Let us ask at what share of S replaced by Se the volume per atom of Na3BS3 (C2/c) equals 23.23 Å³, allowing a tolerance of 0.07 Å³. The answer comes from calculations with r2SCAN, made in GPAW. We are restricted to the settings 0, 33.3, 66.7, 83.3 and 100 %, since these are the only ones for which calculations can be run.

At 100 %, the starting point, the result is 23.38 Å³. The first run used a setting at one end of the available range, and its value came out too high. Only the settings on one side of it therefore remain, and the next is 83.3 %, which gives 23.02 Å³. Neither 83.3 % nor 100 % gives a result within the tolerance, although the target of 23.23 Å³ lies between them and they are neighbours among the available settings. Of the two, 100 % is closer, at 23.38 Å³. Drawing a straight line between the two results, one reaches the target at about 93 %.